**Control of the volume per atom of CdS (zinc blende) by share of Cd replaced by Zn**

The aim was to find the share of Cd replaced by Zn that brings the volume per atom of CdS (zinc blende) to 22.2 Å³, within 0.3 Å³. The calculations used Stillinger-Weber in LAMMPS. No setting other than 0, 25, 50, 75 and 100 % is accessible to the calculations.

At 0 %, the first calculation gave 24.8 Å³. The search began at an extreme setting. That run gave a value above the target. All remaining candidates therefore lie on one side. The next run, at 50 %, gives 22.2 Å³. This meets the tolerance. In total, the search required two runs.